Finding a target formation energy within crystals that contain tantalum

I look among 8 crystals that contain tantalum for one with a formation energy of -0.7195 eV/atom within 0.1000 eV/atom, calculating each candidate in turn with PBE in CP2K.

Earlier calculations provide the mean nearest-neighbour distance for each candidate, as follows.

| candidate | mean nearest-neighbour distance (Å) |
|---|---|
| Ti2TaNiPd2Ge3 (Amm2) | 2.52 |
| Ti2Ta2CN (Cmmm) | 2.10 |
| TaNbSb2 (Imm2) | 2.81 |
| Cs2ScTa2O8 (P4/mmm) | 2.27 |
| CsLiTa2O6 (R3m) | 2.01 |
| TaAlO4 (Cmmm) | 1.96 |
| TaAl10W (P312) | 2.77 |
| TaInBiSbO8 (Cm) | 2.03 |

In earlier results for crystals that contain tantalum, the formation energy mostly rises with the mean nearest-neighbour distance, so a larger mean nearest-neighbour distance points to a higher formation energy. I picked candidates on that basis.

I start with TaAl10W, whose formation energy comes out at -0.1616 eV/atom. To bring the value down, I pick Ti2TaNiPd2Ge3, with a smaller mean nearest-neighbour distance (2.52 Å), and get -0.5378 eV/atom. The result is too high. I move to a smaller mean nearest-neighbour distance and try Cs2ScTa2O8 (2.27 Å), which gives -2.3737 eV/atom. I am ending the search without a match. From the results so far and the rule that guided the search, the crystal I want should have a mean nearest-neighbour distance between 2.27 Å and 2.52 Å, but none of the untried candidates falls in that range. The closest result was that of Ti2TaNiPd2Ge3, at -0.5378 eV/atom.